We wanted to find the biaxial strain in the (001) plane at which TaAgO3 (cubic perovskite) had a mean nearest-neighbour distance of 2.1459 Å, give or take 0.0020 Å. For that we ran r2SCAN in VASP. Only the settings -3, -2, -1 and 0 % are admissible for the calculations.

At −3 %, the starting point, the calculation gave 2.0991 Å.

At this point the value was too low. We knew that stretching a crystal usually moves its atoms apart, so we moved to −2 %, which gave 2.1144 Å.

From the last two runs, a linear estimate gave about +0.1 %. We could not run exactly there, so we took 0 % and got 2.1454 Å.

That was within the tolerance, so we stopped there.